For MgCoGeO4 (Imma), the question is which biaxial strain in the (010) plane gives a mean nearest-neighbour distance of 1.962 Å, within 0.001 Å. Calculations with MACE-MPA-0, run in MACE, are used to answer it. Calculations are available only at the following settings: -0.5, 0, +0.5 and +1 %.

Run one is made at 0 %. It gives 1.955 Å.

The value so far is too low. Since stretching a crystal usually moves its atoms apart, the next setting to try is +0.5 %, which gives 1.958 Å.

The last two results, joined by a straight line, reach the target at about +1.17 %. Taking the nearest available setting, +1 %, gives 1.962 Å.

The value is within the tolerance, which completes the search after three runs.